This search covers 9 crystals of four elements. The target is a band gap of 2.046 eV, within 0.100 eV. We run mBJ in VASP 6.6.1 for one candidate at a time. Before these calculations, the structures were relaxed with a different method, HSE06.

The mean atomic mass of each candidate is already known. It is listed below.

| candidate | structure | mean atomic mass (u) |
|---|---|---|
| Mg3BeGe4P8 | C2 | 39 |
| La2GaAg3O6 | C2/m | 64 |
| AlGaAg2S4 | P3m1 | 55 |
| Hf2SiGeO8 | I-4m2 | 49 |
| Li8TiSnO8 | Amm2 | 19 |
| Ba2HfTiO6 | P4/mmm | 60 |
| MgZnC2N4 | I2_12_12_1 | 21 |
| Li8SnPbO8 | Amm2 | 28 |
| Mg2InAgS4 | I-42m | 50 |

Which candidate comes next? For crystals of four elements, earlier results help. A higher mean atomic mass there mostly means a smaller band gap. For MgZnC2N4, the first candidate, the band gap is 5.547 eV. Too high. We move to a higher mean atomic mass and choose AlGaAg2S4, whose mean atomic mass is 55 u. The result is 2.115 eV. This is the crystal we were looking for.